Transverse speed of sound across crystals that contain strontium and choice of a crystal with the wanted value

Among 12 crystals that contain strontium, one with a transverse speed of sound of 3.03 km/s to within 0.07 km/s was sought. Candidates were calculated one at a time with r2SCAN in the unnamed plane-wave code. The table that follows gives the mean atomic mass of each candidate, known in advance.

| candidate | structure | mean atomic mass (u) |
|---|---|---|
| Sr3GaN3 | P6_3/m | 53.51 |
| SrHg | CsCl type | 144.11 |
| Sr4TeS3 | Pm-3m | 71.78 |
| SrBiSbO6 | P312 | 57.15 |
| SrCuN | P6_3/mmc | 55.06 |
| Sr3Zr2RuO9 | P-3m1 | 46.02 |
| SrCaS2 | P4/mmm | 47.95 |
| BaSrAgSbO6 | I-4 | 55.06 |
| Sr2FeRuO6 | Fm-3m | 42.81 |
| SrPdGe3 | I4mm | 82.39 |
| Sr2ZnAsP | Cmc2_1 | 69.30 |
| BaSrTi2O6 | Fm-3m | 41.67 |

Earlier results for crystals that contain strontium show that those with a higher mean atomic mass mostly have a lower transverse speed of sound. This trend guided the choice of candidates.

The search opens with SrCuN, whose transverse speed of sound comes out at 2.86 km/s. Below target. Next is SrCaS2, chosen for its lower mean atomic mass (47.95 u), with the result 3.50 km/s. Joining the last two results by a straight line gives an estimated mean atomic mass of about 53.17 u, and Sr3GaN3, with 53.51 u, is the closest candidate left. Its result is 2.98 km/s. This crystal is therefore the one sought, and the search ends here.